### Tuning the in-plane stress of TiWO5 (Amm2) by biaxial strain in the (001) plane

This search finds the biaxial strain in the (001) plane that brings the in-plane stress of TiWO5 (Amm2) to -8.88 GPa, with a tolerance of 1.00 GPa. All runs were done with PET-OMAD-S in UPET. Keep in mind that the calculations are available at -2.4, -1.2, +1.2 and +2.4 % and at no other settings.

At +1.2 %, the result is 5.90 GPa. At this point the result is too high. It is known that more stretching needs more tensile stress. Following that, the next run uses -2.4 %, and the value there is -11.52 GPa. Between -2.4 % and +1.2 % the value crosses the target, so we run at -1.2 % and get -6.29 GPa. This search finds no acceptable setting. The results for the adjacent settings -2.4 % and -1.2 % lie on either side of -8.88 GPa, and both fall outside the tolerance. -1.2 % is closer, with -6.29 GPa. By linear interpolation, the target corresponds to roughly -1.8 %.